### Finding a crystal with a chosen transverse speed of sound among crystals of four elements

Target: transverse speed of sound of 3.68 km/s ± 0.08 km/s among 10 crystals of four elements. Candidates are calculated one by one with PET-OMat-S in UPET 0.3.1. Known mean atomic mass of each candidate:

```
candidate,mean atomic mass (u)
CdAg2SiTe4 (Ama2),108
MnFe6NiPt2 (P4mm),84
Al5GaAs5P (Pmm2),51
Al3GaIn2Sb6 (P3m1),93
Al5CuWMo (P4/mmm),60
Ti2MoCN2 (P3m1),39
NbSnPbC (P3m1),108
V3Ga2WC2 (P3m1),63
Ta5NbC2N4 (Imm2),90
Mg6CdTe4Se3 (R3m),72
```

Among crystals of four elements, a higher mean atomic mass has mostly gone with a lower transverse speed of sound in earlier results. The search uses this to pick candidates.

NbSnPbC is calculated first and gives 1.79 km/s. Below target. Next is V3Ga2WC2, with a lower mean atomic mass of 63 u: 3.72 km/s. The result is close enough to 3.68 km/s, and the search ends with this crystal.